We sought the pressure at which the Drude plasma energy of YB2 (P6/mmm) reaches 5.21 eV within 0.01 eV, using r2SCAN calculations in the unnamed code. Calculations are available only at the following settings: 0, 3, 6 and 12 GPa.

The search started at 12 GPa with a result of 5.38 eV. The first run used the extreme setting and returned a value that was too high. This left settings on a single side of it, of which 6 GPa was tried next. The result was 5.30 eV. From a linear estimate based on the last two runs, the target should be reached near -0.7 GPa. The run at 0 GPa, the nearest available setting, gives 5.21 eV. This lies within the tolerance of the target value, and the search therefore stops here.